## A search over crystals that contain indium for a given estimated Vickers hardness

Using PET-MAD-S 1.6 in UPET, the estimated Vickers hardness of 9 crystals that contain indium is calculated one at a time until one comes to 4.27 GPa, within 0.10 GPa. Here is the mean nearest-neighbour distance of each candidate, as known from earlier calculations:

```
candidate,mean nearest-neighbour distance (Å)
Ga3In2N5 (R3m),1.99
Al3In3Sb5P (P3m1),2.67
In5Sb2As3 (Imm2),2.68
AlIn5P6 (P3m1),2.50
Ga2In4Sb3As3 (C2),2.59
AlIn5As4P2 (Pm),2.55
Al2GaIn2P5 (R3m),2.40
In3As2P (P3m1),2.60
AlIn2AsN2 (Imm2),2.08
```

For crystals that contain indium, earlier results suggest that the mean nearest-neighbour distance and the estimated Vickers hardness mostly move in opposite directions: a larger mean nearest-neighbour distance tends to mean a lower estimated Vickers hardness. I chose the candidates with this in mind.

The first candidate was Ga2In4Sb3As3, with an estimated Vickers hardness of 3.96 GPa. Since the result is below the target, I moved to a smaller mean nearest-neighbour distance and took AlIn5As4P2 (2.55 Å), which gave 4.33 GPa. That matches the target of 4.27 GPa within the tolerance, so this is the crystal I was looking for. It took two runs to find it.